At which biaxial strain in the (0001) plane does the in-plane stress of WMoSe3S (P3m1) come to −4.981 GPa, within 0.500 GPa? This is answered with calculations using CHGNet 0.3.0+D3(BJ) in the chgnet package. At settings other than -2, -1, +1 and +2 %, no runs could be done.

We start at +2 %, which gives 4.244 GPa. Up to this point the value was too high. It is known that more stretching needs more tensile stress, so the search moved to +1 % and obtained 2.249 GPa. From a straight line through the last two runs, the target should be reached near −2.6 %. The run at −2 %, the nearest available setting, gives −4.779 GPa. This is within the tolerance, so the search ended after three runs.